At which biaxial strain in the (11-20) plane does the mean nearest-neighbour distance of ZnTe (wurtzite) reach 2.640 Å, within 0.001 Å? We answer this with PBEsol calculations in the unnamed code. We can only run the calculations at 0, +1, +2 and +3 %.

At +1 %, the first result is 2.632 Å.

Our value is too low, and stretching a crystal usually moves its atoms apart. The search therefore moves to +2 %, where we get 2.640 Å.

The value lies within the tolerance of the target, so no further runs are needed.